Search over strain along [110] under uniaxial stress for SrLi4Se2Br2 (P4/mmm). Goal: volume per atom = 26.183 Å³ within 0.020 Å³. Runs: PBE, VASP 6.6.1. Runs are available only at -1.5, -0.75, 0, +0.75 and +1.5 %.

Start at -0.75 %. Result: 25.988 Å³. The result is too low, and stretching a crystal usually gives it more volume. That points to 0 %, which was run next and gives 26.088 Å³.

A line through the last two results gives about +0.71 %. Nearest setting is +0.75 %, result 26.189 Å³. The result is close enough to 26.183 Å³. Search ends.

Table of runs, in the sequence in which they were carried out:

\begin{tabular}{lr}
\hline
strain (\%) & volume per atom (Å³) \\
\hline
-0.75 & 25.988 \\
0 & 26.088 \\
0.75 & 26.189 \\
\hline
\end{tabular}